This search uses rSCAN in VASP to find out at which biaxial strain in the (001) plane the volume per atom of KTaO3 (cubic perovskite) comes to 13.14 Å³, within 0.04 Å³. Runs can be done only at -2, -1, 0, +1 and +2 %, and at no other settings.

The search opens with a run at 0 %. The result is 12.72 Å³. So far the result is too low, and stretching a crystal usually gives it more volume. That points to +1 %, and the run there gives 12.93 Å³.

Using a straight line through the two latest runs, the estimate is about +2.0 %. The nearest setting available is +2 %. Result: 13.14 Å³. That falls within tolerance, which finishes the search in three runs.

Here are all the runs from above, in the order they were carried out.

\begin{tabular}{lr}
\hline
strain (\%) & volume per atom (Å³) \\
\hline
0 & 12.72 \\
1 & 12.93 \\
2 & 13.14 \\
\hline
\end{tabular}